### Finding the strain along [010] under uniaxial stress at which PtIrSiGe (Pmn2_1) reaches a target uniaxial stress

We look for the strain along [010] under uniaxial stress that brings the uniaxial stress of PtIrSiGe (Pmn2_1) to -5.9 GPa (tolerance 0.5 GPa), using PBE in CP2K 2026.2. Runs are possible only at -2, -1, +1 and +2 %.

A run at +1 % opens the search with 2.5 GPa. With the value too high, the search turns to -1 %, because more stretching needs more tensile stress. The run gives -2.8 GPa. The last two runs, joined by a straight line, point to about -2.2 %. The next run, at -2 %, the nearest available setting, gives -5.9 GPa. The value falls within the tolerance. No further run is needed.

The following table gives every run, in the order it was made.

| strain (%) | uniaxial stress (GPa) |
|---|---|
| 1 | 2.5 |
| -1 | -2.8 |
| -2 | -5.9 |